# The pressure needed for a given change in volume per atom of Ti2MoN3 (I4/mmm)

Here I looked for the pressure that gives Ti2MoN3 (I4/mmm) a change in volume per atom of −2.687 %, allowing a deviation of 0.200 %. All runs used PET-MAD-S 1.6 in UPET 0.3.1. One thing to be aware of is that the setting cannot be varied freely. Runs are possible at 4, 8, 12 and 16 GPa and at no other values.

The first run, at 12 GPa, gives −3.986 %.

That is too low, and one run alone does not tell which way to go, so the second run is at 4 GPa. It gives −1.424 %.

A straight line through the last two runs reaches the target at about 7.9 GPa. The nearest setting available is 8 GPa, which gives −2.746 %.

That meets the target: at 8 GPa the value is −2.746 %, close enough to −2.687 %. It took three runs in all.